## Biaxial strain in the (0001) plane as a control parameter for the mean nearest-neighbour distance of Al2Ga3InN6 (P3m1)

At which biaxial strain in the (0001) plane does the mean nearest-neighbour distance of Al2Ga3InN6 (P3m1) reach 1.9274 Å, within 0.0008 Å? This section answers the question with PET-OMAD-S+D3(BJ) calculations in UPET. Calculations are available only at -2.25, -1.5, -0.75 and 0 %.

At -1.5 %, the starting point, the value is 1.9172 Å.
So far the value is too low. It is known that stretching a crystal usually moves its atoms apart. The next run accordingly used -0.75 % and obtained 1.9233 Å.
A straight line through the last two runs reaches the target at about -0.25 %. The nearest available setting is 0 %, which gives 1.9279 Å.
With this result inside the tolerance, the search is complete.